Adjusting the width of the top valence band of AlAs (wurtzite) by varying the pressure

At which pressure does the width of the top valence band of AlAs (wurtzite) reach 2.41 eV, within 0.01 eV? This is answered by calculations with PBE in the unnamed code. Within this protocol, a run can be made at each of -2, -1, 0, 1.8, 4.2, 9, 18, 30, 45 and 60 GPa, and at no setting outside this list.

A first calculation at 0 GPa returns 2.43 eV. This is too high. One run does not show which way to move, so a second run is made at -1 GPa. It gives 2.38 eV. No available setting meets the target. The neighbouring settings -1 GPa and 0 GPa give results on either side of 2.41 eV, yet both fall outside the tolerance. Of the two, 0 GPa comes closest at 2.43 eV, and linear interpolation places the target at about -0.4 GPa.